Here the candidates are 12 films that contain tantalum, and the target is a work function of 4.713 eV within 0.040 eV. We compute it with PBEsol in GPAW for one crystal at a time.

From earlier calculations we have the following values of mean nearest-neighbour distance for the candidates.

| candidate | crystal structure | film | mean nearest-neighbour distance (Å) |
|---|---|---|---|
| TaNbC2(11-20) | P-6m2 | 3.7 Å | 2.084 |
| TaNbP2(100) | Imm2 | 8.3 Å | 2.461 |
| TaWSi4(100) | C2/m | 4.0 Å | 2.527 |
| TaNb(010) | Cmmm | 9.3 Å | 2.751 |
| TiTaSi2(010) | P-6m2 | 7.3 Å | 2.585 |
| ScTaC2(11-20) | R-3m | 9.5 Å | 2.132 |
| TaN(11-20) | WC type | 4.4 Å | 2.106 |
| Ta3SiGe5(001) | C2 | 13.4 Å | 2.615 |
| Ta2C(10-10) | CdI2 type | 8.0 Å | 2.137 |
| Ta2NbC3(010) | Immm | 8.9 Å | 2.125 |
| HfTa3(010) | Cmmm | 7.1 Å | 2.821 |
| TiTaSi2Ge2(110) | F222 | 8.4 Å | 2.542 |

Among films that contain tantalum, a larger mean nearest-neighbour distance has so far mostly gone with a larger work function. This guides the choice of the next candidate.

The first candidate is TaWSi4(100), and its work function comes out as 4.426 eV. With the value too low, the next choice is TaNb(010), which has a larger mean nearest-neighbour distance of 2.751 Å and gives 4.732 eV. We have found the crystal we were looking for, after two runs.